# Selecting a crystal from the crystals that contain scandium by its density

We sought which of 10 crystals that contain scandium has a density of 7.422 g/cm³, within 0.100 g/cm³, calculating the density one candidate at a time with PBE in CP2K 2026.2. The previously known mean atomic masses of the candidates are collected in the following table.

```
candidate,structure,mean atomic mass (u)
YScN2,C2/m,40.5
Sc2AlN3,C2/m,26.5
ScAlBi2,R-3m,122.5
ScAl2N3,P3m1,23.5
Sc3AlInN5,C2/c,34.7
YScSb4,Amm2,103.5
ScInN2,C2,46.9
ScGaO3,P6_3/mmc,32.5
ScZrH4,R-3m,23.4
Sc2TiGeO7,Cm,29.3
```

The choice among the candidates is guided by earlier results for crystals that contain scandium, in which a higher mean atomic mass mostly came with a higher density.

For the first candidate, Sc3AlInN5, the calculation gives 5.113 g/cm³.

With the result below the target, we turned to ScAlBi2, whose mean atomic mass of 122.5 u is higher, and found 7.381 g/cm³.

This crystal is therefore the one that was looked for, and the search ends after two runs.